**The biaxial strain in the (110) plane that gives ScS (rock salt) a chosen density**

The task is to find a biaxial strain in the (110) plane for ScS (rock salt). At that biaxial strain in the (110) plane, the density should be 3.829 g/cm³, within 0.007 g/cm³. Calculations with PET-OMAD-S in UPET 0.3.1 answer this. The settings at which a calculation may be performed are restricted to -1.5, -0.75, 0, +0.75 and +1.5 %.

At -0.75 %, the first run yields 3.791 g/cm³. So far the result was too low. It is known that stretching a crystal usually lowers its density. That pointed to -1.5 % as the next setting. The run gave 3.827 g/cm³. The value is close enough to the target. No further runs are needed.